We searched for the pressure that brought the volume per atom of LiCuAgS2 (I-4m2) to 15.380 Å³, to within 0.090 Å³, using PBEsol calculations in VASP 6.6.1. Only a fixed set of settings was available for the simulations: 0, 2, 4 and 8 GPa.

Starting at 8 GPa, the calculation returned 14.154 Å³. The value so far was too low. Since pressure lowers the volume per atom, the next run used 4 GPa, which gave 14.764 Å³.

The last two runs, joined by a straight line, pointed to roughly 0.0 GPa. At 0 GPa, the closest setting on offer, the result was 15.578 Å³. The target lay between the results at 0 GPa and 4 GPa, so the next run was at 2 GPa, between them. It gave 15.136 Å³. In the end the target of 15.380 Å³ was bracketed but not met. The results for the neighbouring settings 0 GPa and 2 GPa both fell outside the tolerance, with 0 GPa nearer at 15.578 Å³. Joining them with a straight line gave an estimate of about 0.9 GPa for the point where the target would be reached.

The following table gathers the runs described so far, from first to last.

```
pressure (GPa)	volume per atom (Å³)
8	14.154
4	14.764
0	15.578
2	15.136
```